I searched for the share of Hf replaced by Ti that gives HfNiSn (half-Heusler) a transverse speed of sound of 3.02 km/s, accepting a deviation of 0.02 km/s. All runs used PBEsol with VASP 6.6.1. Please keep in mind that only 0, 25, 50, 75 and 100 % can be computed. Intermediate settings are not accessible.

At 50 %, the calculation gives 2.93 km/s. Too low, but with only one run the direction is unknown. A run at 25 % gave 2.86 km/s.

Drawing a straight line through the two most recent points puts the target near 82 %, so the next run is at 75 %, the closest setting available, and it yields 3.03 km/s. This lies within the tolerance, so the search ends here.